## Dependence of the lattice parameter b of WMo3Se2S6 (Imm2) on the pressure and choice of a working point

We look for the pressure that brings the lattice parameter b of WMo3Se2S6 (Imm2) to 24.71 Å within 0.03 Å, calculating with r2SCAN+D3(BJ) in VASP 6.6.1. We can perform runs at 0, 0.5, 1 and 2 GPa, but at no other settings.

We begin at 2 GPa, which yields 24.43 Å. The present result is too low, and pressure usually shortens the lattice parameters. This points to 0.5 GPa as the next setting. There the value comes out at 24.88 Å. From the last two results a linear estimate of 1.07 GPa follows. The nearest available setting to this is 1 GPa, which gives 24.71 Å. This value satisfies the tolerance, so the protocol stops at this point.